For CdSnO3 (R32) we search for the biaxial strain in the (11-20) plane that gives a mean nearest-neighbour distance of 2.103 Å within 0.002 Å. Each run is a MACE-MPA-0+D3(BJ) calculation in MACE. Runs are possible only at -3, -1.5, 0, +1.5 and +3 %.

At 0 % the result is 2.121 Å. The value so far is too high. Since stretching a crystal usually moves its atoms apart, the next setting to try is -1.5 %, which gives 2.108 Å.

Going further in the same direction, we run at -3 % and obtain 2.096 Å. The search ends without a match. The target of 2.103 Å lies between the results for -3 % and -1.5 %, which are neighbouring settings, but neither result is within the tolerance. The closer one is -1.5 %, with 2.108 Å. A straight line between the two results reaches the target at about -2.1 %.

All runs from the steps above are gathered here in order of execution.

```
strain (%)  mean nearest-neighbour distance (Å)
0                                         2.121
-1.5                                      2.108
-3                                        2.096
```